For Ga5As3N2 (Imm2), the task is to find the pressure at which the mean nearest-neighbour distance comes to 2.1165 Å, give or take 0.0020 Å. The runs were done with r2SCAN in VASP. Keep in mind that we can only run the calculations at 0, 3, 6 and 12 GPa, so the answer has to be one of those settings.

A first run at 0 GPa gives 2.1408 Å. The current result is too high, and pressure usually brings the atoms closer together. Putting those two together, the next setting to try was 3 GPa. It gave 2.1277 Å. If the value changed linearly, the target would be reached near 5.6 GPa. So the next run is at 6 GPa, the nearest setting available, giving 2.1156 Å. This is close enough to the target of 2.1165 Å, and the search ends after three runs.